### YNbO4 (P-4m2): setting the lattice parameter c by changing the pressure

At which pressure does the lattice parameter c of YNbO4 (P-4m2) reach 5.2186 Å, within 0.0100 Å? Calculations with LDA in VASP answer this. Only the values 0, 5, 10, 15 and 20 GPa can be sampled in the calculations.

The search begins at 0 GPa, which gives 5.2810 Å. The last value was too high. It is known that pressure usually shortens the lattice parameters. This points to 10 GPa as the next setting. The run gave 5.1704 Å. A linear estimate from the last two runs puts the target near 5.6 GPa. The closest setting is 5 GPa. It gives 5.2214 Å. The value is within the tolerance. No further runs are needed. The search took three runs.

All runs described above are listed below in the order they were made.

| pressure (GPa) | c (Å) |
|---|---|
| 0 | 5.2810 |
| 10 | 5.1704 |
| 5 | 5.2214 |